# Finding the pressure at which Hf5NbCN5 (P3m1) reaches a target lattice parameter a

The question addressed here is which pressure brings the lattice parameter a of Hf5NbCN5 (P3m1) to 3.2020 Å, to within 0.0030 Å, and it is answered by a series of PBE calculations with the unnamed code. The setup permits computations at 0, 4, 8 and 16 GPa, and no further settings are included in the series.

A first calculation at 0 GPa gives a value of 3.2189 Å. As the current result is too high and pressure usually shortens the lattice parameters, the search continues on the side this indicates, with 8 GPa. That run gives 3.1884 Å. A linear estimate based on the two latest runs puts the target near 4.4 GPa. Running at 4 GPa, the nearest available setting, we obtain 3.2031 Å. That is close enough to the target, so the search stops at this point, having taken three runs.